## Search among films that contain tin for a target ionisation energy

The aim is to find, among 15 films that contain tin, one with an ionisation energy of 7.23 eV within 0.10 eV. Candidates are calculated one at a time with LAK in VASP 6.6.1. Structural relaxation had been carried out earlier with PBEsol, not with the method of these calculations.

The table below lists the band gap for each candidate, taken from earlier calculations.

\begin{tabular}{lrrr}
\hline
candidate & crystal structure & film & band gap (eV) \\
\hline
SiSn(110) & zinc blende & 6.4 Å, H-capped & 1.98 \\
SnO2(0001) & P3\_221 & 10.4 Å & 2.30 \\
GeSnTe2(010) & Cm & 8.6 Å & 0.61 \\
SnSiO4(010) & Cmmm & 9.7 Å & 1.97 \\
Mg3ZnSn2O6(100) & – & 13 Å, Sn at the surface & 2.08 \\
Sn3Te2Se(10-10) & P-3m1 & 15.1 Å & 0.21 \\
GeSnO4(010) & Cmmm & 9.8 Å & 1.52 \\
Ge3Sn3Se4O8(001) & – & 8 Å, Se at the surface & 0.54 \\
SnS2(001) & Fd-3m & 10.3 Å & 1.41 \\
Si3Sn(11-20) & P3m1 & 4.0 Å, H-capped & 3.26 \\
SnS(110) & rock salt & 8.1 Å & 1.24 \\
Ge2SnS3(11-20) & P3m1 & 5.8 Å & 0.62 \\
HfSnO4(010) & Cmmm & 13.6 Å & 2.51 \\
SnPb4Se5(010) & R-3m & 4.3 Å & 1.57 \\
SnPbSe2(110) & – & 9 Å, Sn at the surface & 1.20 \\
\hline
\end{tabular}

Within films that contain tin, earlier data show that crystals with a larger band gap mostly also have a higher ionisation energy. This is used to direct the search.

Starting with HfSnO4(010), the result is 7.72 eV.

The result exceeds the target, so the search turns to a smaller band gap. With SnO2(0001), whose band gap is 2.30 eV, the value is 7.67 eV.

A straight line through the last two results puts the target at a band gap of about 0.45 eV. Of the candidates left, Ge3Sn3Se4O8(001) comes nearest (0.54 eV), and it gives 5.63 eV.

From a straight line through the last two points, a band gap of about 1.92 eV is expected to meet the target. SnSiO4(010) comes closest at 1.97 eV and gives 7.29 eV.

This lies within the tolerance of the target, and the crystal is the one looked for. The search ends after four runs.